We search 10 crystals of the CsCl type for a density of 7.0 g/cm³, with a tolerance of 0.3 g/cm³, calculating one candidate at a time with r2SCAN in VASP.

The following table gives the known mean atomic mass for each candidate.

| candidate | mean atomic mass (u) |
|---|---|
| HfMo | 137.2 |
| MnAl | 41.0 |
| TiPt | 121.5 |
| CuAu | 130.3 |
| PdBi | 157.7 |
| AgSn | 113.3 |
| ZnAg | 86.6 |
| LiHg | 103.8 |
| HfRu | 139.8 |
| BiSb | 165.4 |

To guide the choice, we rely on earlier results for crystals of the CsCl type: where the mean atomic mass is higher, the density is mostly higher as well.

1. The first candidate is PdBi, whose density comes out at 12.3 g/cm³.
2. The result is above the target, so we move to a crystal with a lower mean atomic mass. We choose ZnAg (86.6 u), which gives 9.3 g/cm³.
3. The value lies above the target, and the next choice is therefore MnAl, with a lower mean atomic mass of 41.0 u. Its result is 4.9 g/cm³.

After three runs, the search stops without a match. Judging by the results so far and the rule that guided the search, the crystal we want should have a mean atomic mass between 41.0 u and 86.6 u, but none of the untried candidates falls in that range. The closest result was that of MnAl, at 4.9 g/cm³.